The task is to find the pressure for which the lattice parameter a of Al2PN (P3m1) equals 3.39 Å, allowing 0.01 Å. Runs are done with PBEsol in VASP. Possible settings for the runs: 0, 2.5, 5 and 7.5 GPa only.

Starting at 0 GPa gives 3.46 Å. The result is too high, and pressure usually shortens the lattice parameters. Moved to 2.5 GPa accordingly, which gives 3.43 Å. Drawing a straight line through the last two points puts the target near 5.8 GPa. The closest setting on offer is 5 GPa. Result: 3.41 Å. From a linear estimate the target lies at about 7.5 GPa. The run at 7.5 GPa, as near as is available, gives 3.39 Å. This is close enough to 3.39 Å, so the search ends here, after four runs.